Finding the pressure that gives Ir (fcc) a target entropy at 298 K

Here we search for the pressure that brings the entropy at 298 K of Ir (fcc) to 33.5 J/(K·mol of atoms) within 0.1 J/(K·mol of atoms), using PBEsol in VASP. The available settings are 0, 4, 8 and 12 GPa, and no others can be used for a run.

The first run, at 4 GPa, gives 34.6 J/(K·mol of atoms). The value is above the target, but one run does not show the direction. So we try 8 GPa, which gives 34.0 J/(K·mol of atoms). Fitting a straight line through the last two results gives about 11.3 GPa. The next run is at 12 GPa, as close as we can get, and it gives 33.5 J/(K·mol of atoms). Since this lies within the tolerance, we stop here.

All the runs above appear in the table below, in the order in which they were performed.

| pressure (GPa) | entropy at 298 K (J/(K·mol of atoms)) |
|---|---|
| 4 | 34.6 |
| 8 | 34.0 |
| 12 | 33.5 |